Adjustment of biaxial strain in the (010) plane to obtain a given density in SiGe4 (Imma)

This section determines the biaxial strain in the (010) plane at which the density of SiGe4 (Imma) reaches 4.846 g/cm³, within 0.008 g/cm³. The question is answered by calculations with Tersoff in LAMMPS. For this purpose, computations are limited to the values -2.25, -1.5, -0.75 and 0 %.

At 0 %, the first run produces a value of 4.794 g/cm³. It is known that stretching a crystal usually lowers its density. As the value at this stage is too low, the search proceeds to −0.75 %, which gives 4.849 g/cm³.

The target is thereby reached within the tolerance, and the search closes after two runs. The exact target of 4.846 g/cm³ would, according to interpolation between the runs, be attained at about −0.709 %.